Goal: find the share of P replaced by Sb at which the volume per atom of Al3As2P (Imm2) reaches 23.5 Å³, within 0.1 Å³. Calculations with PET-MAD-S 1.6 in UPET 0.3.1 are used to answer this. We can run at 0, 25, 50, 75 and 100 %, with nothing in between.

First run at 0 %: 22.1 Å³. Undershoot on run one, taken at the limit of the settings. Moving inward to 50 %, the value is 23.5 Å³. Close enough to 23.5 Å³. Done after two runs.